## Share of Ni replaced by Co as a control parameter for the c-axis product of resistivity and mean free path of AlNi (CsCl type)

At which share of Ni replaced by Co does the c-axis product of resistivity and mean free path of AlNi (CsCl type) come to 8.2 ×10⁻¹⁶ Ω m², within 0.3 ×10⁻¹⁶ Ω m²? This is determined from PBE calculations carried out in VASP. Runs can be performed at 0, 33.3, 66.7 and 100 % and at no other settings.

At 100 %, the first calculation yields 17.1 ×10⁻¹⁶ Ω m². The search began at an extreme of the available settings. The value obtained there was too high, which leaves only settings on one side. Of these, 66.7 % is taken next and gives 11.4 ×10⁻¹⁶ Ω m².

A straight line through the last two runs reaches the target at about 48 %. The nearest available setting, 33.3 %, gives 8.2 ×10⁻¹⁶ Ω m². This value meets the target of 8.2 ×10⁻¹⁶ Ω m² within the tolerance, and no further run is needed.